The task is to find which of 10 films with (11-20) faces has an ionisation energy of 5.1 eV, within 0.1 eV. Single-candidate runs with PBEsol in CP2K 2026.2 are used. Lattice parameters and atomic positions come from an earlier relaxation with r2SCAN. Earlier calculations give the following values of the band gap for the candidates.

```
candidate	crystal structure	film	band gap (eV)
Al3Ga2Sb4P(11-20)	R3m	8.5 Å	0.734
LiSbO3(11-20)	R-3	7.8 Å	2.041
AlGaIn3P5(11-20)	R3m	6.1 Å	0.645
In3P2N(11-20)	P3m1	3.9 Å	1.618
Zn4SeS3(11-20)	P3m1	7.7 Å	2.444
MgCdTe2(11-20)	R3m	11.4 Å	1.754
Ga2BAs3(11-20)	P3m1	3.9 Å	1.587
AlGa4Sb2As3(11-20)	R3m	8.3 Å	0.796
BaSrO2(11-20)	P-6m2	7.3 Å	1.175
GaInAs2(11-20)	P3m1	8.3 Å	1.188
```

The selection uses a trend seen in earlier results for films with (11-20) faces: a larger band gap mostly comes with a higher ionisation energy. Zn4SeS3(11-20) is taken first. Result: 6.1 eV. The value is above the target. The next candidate, MgCdTe2(11-20), has a smaller band gap (1.754 eV) and gives 5.5 eV. The straight line through the two latest results reaches the target near a band gap of 1.294 eV. The nearest candidate left is GaInAs2(11-20), at 1.188 eV, which gives 5.1 eV. This is within the tolerance of the target, so this crystal is the one sought.